Locating a target mean nearest-neighbour distance among crystals of the WC type

Calculations with r2SCAN+D3(BJ) in GPAW, one candidate at a time, are to find which of 10 crystals of the WC type has a mean nearest-neighbour distance of 2.54 Å within 0.03 Å. The candidates and their known mean atomic mass are these:

```
candidate,mean atomic mass (u)
ZnCd,89
AlN,20
SiC,20
ZnHg,133
BN,12
AlAg,67
GeC,42
CdS,72
CdSe,96
ZnAl,46
```

Earlier results for crystals of the WC type show that those with a higher mean atomic mass mostly have a larger mean nearest-neighbour distance. The choice of candidate follows this rule.

For ZnCd, the first candidate, the mean nearest-neighbour distance comes out as 2.90 Å.

Since the result lies above the target, the next candidate should have a lower mean atomic mass. The choice is ZnAl (46 u), giving 2.76 Å.

Too high. Moving to a lower mean atomic mass, the next candidate is AlN (20 u), which gives 2.07 Å.

A straight line through the last two results puts the target at a mean atomic mass of about 38 u. Of the crystals left, GeC comes nearest, at 42 u, and gives 2.22 Å.

No untried candidate has a mean atomic mass between 42 u and 46 u, the interval indicated by the results and by the rule guiding the search. The search therefore stops, with the 2.76 Å of ZnAl as the nearest result.